In search of the right pressure: the mean nearest-neighbour distance of SnO (Cmc2_1)

Using PBE+D3(BJ) in VASP 6.6.1, I looked for the pressure at which the mean nearest-neighbour distance of SnO (Cmc2_1) equals 2.1594 Å to within 0.0008 Å. I could only run the calculations at 0, 1.5, 3 and 6 GPa, so the answer has to come from those settings.

At 1.5 GPa, the result is 2.1638 Å. So far the value was too high. It is well established that pressure usually brings the atoms closer together, so the next setting to try was 6 GPa, and it gave 2.1526 Å. The linear estimate from the last two runs is about 3.3 GPa. The nearest setting I can use is 3 GPa, which gives 2.1595 Å. This is within the tolerance, so the search is over.